Among crystals that contain potassium: a crystal with a target density

Here, 10 crystals that contain potassium are candidates. One of them should have a density of 5.10 g/cm³, within 0.10 g/cm³. The candidates are calculated one by one with MACE-MPA-0+D3(BJ), using MACE. Known values of mean atomic mass are given for all candidates in the following table.

```
candidate	mean atomic mass (u)
KLaC2O6 (Cm)	29.8
KGaGeO4 (P6_3)	35.1
K2TaNbO6 (R3m)	44.8
K2NaNb3S9 (P3m1)	44.6
KNa2TaNb2O9 (Pm)	39.7
K2BrCl (R-3m)	48.4
KLaHfSnO6 (P4mm)	57.1
K2Hg2SbP (P-6m2)	105.4
K2SiF6 (Fm-3m)	24.5
KF (rock salt)	29.0
```

Earlier results for crystals that contain potassium show that those with a higher mean atomic mass mostly have a higher density. This is used to guide the choice. A first calculation is made for K2TaNbO6. It gives 5.69 g/cm³. The result is too high. A lower mean atomic mass is therefore sought. KNa2TaNb2O9 is chosen (39.7 u), and it gives 5.13 g/cm³. The crystal sought has therefore been found.